The question is at which thickness of a film with (11-20) faces the mean nearest-neighbour distance of V2SiC (R-3m) reaches 2.09 Å, within 0.01 Å. I approached it with r2SCAN calculations in VASP 6.6.1. It should be said that the calculations are restricted to 4.3, 5.7, 7.2 and 8.6 Å.

At 7.2 Å, the calculation gives 2.11 Å.
Too high, but with only one run the direction is unknown. A run at 5.7 Å gave 2.09 Å.
This lies within the tolerance, so the search ends here.